This brief records a search for the pressure that brings the mean nearest-neighbour distance of Cd3Hg2Te5 (R3m) to 2.8201 Å, to within 0.0020 Å, using r2SCAN as implemented in VASP. The admissible settings are limited to 0, 0.5, 1 and 1.5 GPa.

The search begins at 0 GPa, which gives 2.8418 Å.
At this stage the result is too high. It is known that pressure usually brings the atoms closer together. The search therefore moves to 1 GPa, where the value is 2.8196 Å.
The target is thereby reached within the tolerance, which ends the search after a total of two runs.